We want the biaxial strain in the (001) plane at which CsTlCl3 (Fm-3m) has a density of 4.55 g/cm³, to within 0.01 g/cm³. The runs use PBEsol in GPAW. The available settings are -3, -2, -1 and 0 %. There are no runs at any other setting.

Starting point: -3 %, which gives 4.62 g/cm³. The value so far is too high. Since stretching a crystal usually lowers its density, the next setting to try is -1 %, on the side that this points to. It gives 4.48 g/cm³.

On a straight line through the last two results, the target sits at about -2.0 %. At -2 %, the nearest setting, we get 4.55 g/cm³. -2 % gives 4.55 g/cm³, which meets the target of 4.55 g/cm³. That took three runs.